A lattice parameter a of 5.285 Å, within 0.004 Å, was sought for Au2S (Pn-3m) by varying the pressure. All runs were performed with r2SCAN in GPAW 26.7.0. Results can be obtained at 0, 1, 2 and 4 GPa, and at no other settings.

The first run, at 0 GPa, gave 5.305 Å.

The result up to this point was too high. This, together with the fact that pressure usually shortens the lattice parameters, led to 2 GPa being calculated next, and 5.263 Å was obtained.

A linear estimate from the last two runs places the target near 1.0 GPa. The run was made at 1 GPa, the closest setting available, and gave 5.283 Å.

The target of 5.285 Å was thus met within the tolerance, and no further runs were made.